Question: at which pressure does the minimum direct gap of Si7Ge8Sn (P-4m2) reach 0.303 eV, within 0.006 eV? The answer is obtained from PBE calculations in GPAW. Calculations are available only at 0, 2, 4 and 6 GPa.

At 0 GPa, the calculation yields 0.350 eV. Run 1 was placed at a boundary setting and returned a value above the target. All remaining candidates lie on one side of it. The next run, at 2 GPa, returned 0.304 eV. This satisfies the tolerance for the target value 0.303 eV, and the search ends after two runs.